Calculations with HSE06@PBE in GPAW are used to find which of 12 crystals that contain fluorine has a band gap of 2.0 eV. Candidates are taken one by one, and a deviation of up to 0.1 eV is accepted. The structures come from an earlier relaxation with PBE+D3(BJ).

The candidates and their known mean atomic masses are as follows.

```
candidate   structure  mean atomic mass (u)
LuAgNF            R3m                  79.0
HfI2F2           Cmmm                  94.1
AuBiF4           Cmmm                  80.3
Na4SrSe2F2     P4/mmm                  41.7
CaSnF4         P4/nmm                  39.1
LiLuH2F2          R3m                  37.0
BaSnF4         P4/nmm                  55.3
As3PH16F4          Cm                  14.5
TaBiF8           Cmmm                  54.2
K2AuF5           Cmcm                  46.3
SnF4           I4/mmm                  38.9
CaBiS2F        P4/nmm                  66.4
```

Earlier results for crystals that contain fluorine show that those with a higher mean atomic mass mostly have a smaller band gap. This guides the choice of the next candidate. The first candidate is LiLuH2F2. Its band gap comes out as 5.4 eV. Since the value is too high, AuBiF4 is chosen next for its higher mean atomic mass, 80.3 u. It gives 2.0 eV. That matches the target of 2.0 eV, so this is the crystal sought. The search stops here.